Our task is to find the pressure that brings the elastic constant C11 of CaS (rock salt) to 140.1 GPa, within 2.0 GPa. Each trial is a calculation with PBEsol, run in VASP 6.6.1. The available settings are limited to 0, 1, 2, 3 and 4 GPa. Other settings cannot be computed.

At 2 GPa, the starting point, the value comes out as 159.5 GPa. We are above the target so far. To learn which way to go, we calculate at 3 GPa as well, which gives 169.4 GPa.

Following the straight line through the last two runs leads to about 0.0 GPa. So the next run is at 0 GPa, which yields 138.9 GPa. The result lies within the tolerance, so no further runs are needed.